The task is to find the pressure at which Ir2Si (P6_3/mmc) has a lattice parameter a of 4.120 Å, within 0.003 Å. I use PBEsol in VASP for the calculations. You can choose among 0, 5, 10 and 20 GPa, since these are the settings at which runs can be done.

My first run, at 20 GPa, gives 4.087 Å.

The current result is too low. I use the fact that pressure usually shortens the lattice parameters to choose the side, and run 10 GPa. The result is 4.118 Å. That is within the tolerance, which ends the search.